Choosing the biaxial strain in the (001) plane for ZrNiSi2 (Pmn2_1) to reach a set in-plane stress

We want to find the biaxial strain in the (001) plane at which ZrNiSi2 (Pmn2_1) has an in-plane stress of -3.16 GPa, allowing a tolerance of 0.40 GPa. The calculations use MACE-MPA-0 in MACE. The available settings for this search are -1.6, -0.8, +0.8 and +1.6 %, so the answer has to be taken from these alone.

We begin at +0.8 %, which yields 2.03 GPa. Because more stretching needs more tensile stress, a result that is too high tells us which side of the range to try next. We therefore choose -0.8 % and obtain -2.11 GPa. Going further in the same direction, to -1.6 %, gives -4.33 GPa. Since the settings -1.6 % and -0.8 % are neighbours and their results bracket the target of -3.16 GPa without either falling within the tolerance, no available setting satisfies the requirement. The closest is -0.8 %, which gives -2.11 GPa. A straight-line estimate puts the target at about -1.18 %.